Search among crystals of space group P6_3mc for a target volume per atom

Target: volume per atom of 38.72 Å³, tolerance 1.00 Å³. Candidates: 10 crystals of space group P6_3mc. Method: PBEsol. Program: VASP. Calculations are made one candidate at a time. The mean atomic mass of each candidate is already known and is listed below.

| candidate | mean atomic mass (u) |
|---|---|
| KCdSb | 91 |
| Mg2Ni3O8 | 27 |
| MgZnSe2 | 62 |
| Zn2SeS | 60 |
| KSnBi | 122 |
| BeAgSb | 80 |
| CuTe | 96 |
| CrAlWC | 69 |
| Ga3SbN2 | 60 |
| LiCSN | 16 |

Selection rule, valid for crystals of space group P6_3mc: a higher mean atomic mass mostly indicates a larger volume per atom, according to earlier results. For CrAlWC, the first crystal calculated, the volume per atom comes out as 12.02 Å³. Below target. Selecting a higher mean atomic mass: CuTe, mean atomic mass 96 u, result 24.19 Å³. To raise the result, KSnBi is chosen, whose mean atomic mass is higher (122 u). Its value is 37.74 Å³. This is the crystal that was looked for. No further candidates are examined.